For Fe2Co3Cu3 (P-4m2), the strain along [110] under uniaxial stress is sought at which the transverse strain comes to −0.319 %, with a tolerance of 0.060 %. Each run uses PBEsol as implemented in VASP 6.6.1. The available runs are restricted to the settings -2, -1, +1 and +2 %.

At −2 %, the first run yields 0.593 %. The last value was too high. Because a crystal that is stretched in one direction usually shrinks across it, the search continued at −1 %, where the value is 0.297 %. A straight line through the last two runs reaches the target at about +1.1 %. The nearest available setting is +1 %, which gives −0.303 %. The result agrees with the target of −0.319 % within the tolerance, so no further run is needed.